### Finding a crystal with a set minimum direct gap among crystals of space group C2 that contain oxygen

Here the question was which of 13 crystals of space group C2 that contain oxygen reaches a minimum direct gap of 4.646 eV, to within 0.200 eV. The candidates were done one after another with PBEsol in GPAW.

The mean atomic mass of every candidate was known beforehand. Here it is:

```
candidate    mean atomic mass (u)
LaScHf2O7                    59.3
Si3SO8                       20.4
Si2GeSnO8                    31.3
LaScSi2O7                    32.0
In2Au2S3O3                   76.8
Ti2GeO6                      29.4
Si3TeO8                      28.3
Si3SeO8                      24.3
Si6GeSnO16                   25.7
In2Au2Se3O3                  90.8
GePb2O6                      64.8
V2Pb3O8                      65.5
YScSi2O7                     27.5
```

Among crystals of space group C2 that contain oxygen, a higher mean atomic mass has mostly gone with a smaller minimum direct gap in earlier results. I used that to guide the choice. Starting with GePb2O6, the calculated minimum direct gap is 0.466 eV. The value is too low. Going to a lower mean atomic mass leads to Si3SO8 at 20.4 u, which gives 4.631 eV. This crystal is the answer, since its result is within the tolerance of the target.